Finding the strain along [001] under uniaxial stress at which TiCo2 (cubic Laves) has the required density

This section looks for the strain along [001] under uniaxial stress at which the density of TiCo2 (cubic Laves) is 7.74 g/cm³, within 0.01 g/cm³. All runs use PBEsol in GPAW 26.7.0. Calculations can be carried out only at the following settings: -3, -1.5, 0, +1.5 and +3 %.

The search starts at 0 %, which gives 7.79 g/cm³. At this stage the value is too high. Given that stretching a crystal usually lowers its density, +3 % is the setting to try next, and it gives 7.70 g/cm³. Next, a linear estimate through the last two runs gives about +1.7 %, so the run is made at +1.5 %, the nearest available. It gives 7.74 g/cm³. That result lies within the tolerance, so the search stops here after three runs.